## Search among crystals of space group P-6m2 for a given formation energy

I want to find which of the 15 crystals of space group P-6m2 reaches a formation energy of -1.5527 eV/atom, within 0.1000 eV/atom. To answer this I calculate one candidate at a time with vdW-DF-C09 in SIESTA.

The mean atomic mass of each candidate is known in advance, as listed here.

| candidate | mean atomic mass (u) |
|---|---|
| MgAl2SiO6 | 20 |
| TaNbW2Se8 | 106 |
| In2SeS | 85 |
| CdPbTeSe | 132 |
| TiWTe2Se2 | 107 |
| Zn7Ag | 71 |
| TaNbW2Te8 | 139 |
| CdGeTeSe | 98 |
| TaNbW2S8 | 75 |
| BN | 12 |
| VWTe2Se2 | 108 |
| TiMoN2 | 43 |
| HfWTe2Se2 | 129 |
| MgSc2SiO6 | 24 |
| Al2CuAg | 56 |

For crystals of space group P-6m2, earlier results link a higher mean atomic mass to a higher formation energy in most cases. That guided which candidate I took. The first candidate is Zn7Ag, with a formation energy of -0.0517 eV/atom. Since the result is above the target, I picked a crystal with a lower mean atomic mass: BN, at 12 u. It gives -1.5526 eV/atom. This crystal meets the criterion, so I stopped after two runs.